**Finding a target band gap among crystals that contain phosphorus**

Which of 9 crystals that contain phosphorus has a band gap of 1.24 eV, within 0.04 eV? This is answered by calculating the band gap of one candidate at a time, with revPBE+D3(BJ) in GPAW. The geometries were not relaxed with the method used for the values here, but with PBE. Below, the candidates are listed with their mean atomic mass, which did not need to be calculated for the search.

| candidate | structure | mean atomic mass (u) |
|---|---|---|
| GaInAsP | R3m | 72.61 |
| B5SbP4 | Imm2 | 29.97 |
| Al5SbP4 | Imm2 | 38.06 |
| Ga4AsP3 | Amm2 | 55.84 |
| Al2GaAs2P | P3m1 | 50.75 |
| Al2Ga2AsP3 | Amm2 | 45.16 |
| Ga4SbP3 | P-43m | 61.70 |
| SrLi2MgP2O8 | P-3 | 22.55 |
| Al2In2AsP3 | Amm2 | 56.43 |

Within crystals that contain phosphorus, previous results show an opposite trend between the two properties: as the mean atomic mass increases, the band gap mostly decreases. The next candidate is chosen with this in mind.

1. The search starts with Ga4SbP3, whose band gap turns out to be 0.45 eV.
2. The last result is too low, so a crystal with a lower mean atomic mass is next: Ga4AsP3, whose mean atomic mass is 55.84 u. It gives 1.23 eV.

This crystal fits the search, and no further candidates are needed.